We searched for the biaxial strain in its plane that gave ZrSnSe2S2 (single layer) a mean nearest-neighbour distance of 2.633 Å, within 0.001 Å. The calculations used PET-MAD-S 1.6 in UPET 0.3.1. Runs were possible only at -1, 0, +1 and +2 %.

At -1 %, the first run gave 2.608 Å.

So far the result was too low. It is known that stretching a crystal usually moves its atoms apart. That pointed to +1 % as the next setting. The run gave 2.625 Å.

We drew a straight line through the last two results. It hit the target near +1.9 %. We ran the closest setting, +2 %, and got 2.633 Å.

The target was 2.633 Å, and this result fell within the tolerance. The search ended.